Tuning the density of Ti4Al3Ga (Pmmm) by biaxial strain in the (010) plane

Goal: the biaxial strain in the (010) plane at which the density of Ti4Al3Ga (Pmmm) reaches 4.38 g/cm³, within 0.01 g/cm³. Calculations use MACE-MPA-0 in MACE 0.3.16. The choice is limited to 0, +0.5, +1 and +1.5 %. Runs at other settings are not possible.

The search starts at +0.5 %, which gives 4.41 g/cm³. The value so far is too high. It is known that stretching a crystal usually lowers its density. So the next setting is +1 %. It gives 4.38 g/cm³. The value is within the tolerance. The target was 4.38 g/cm³. Runs made: two runs.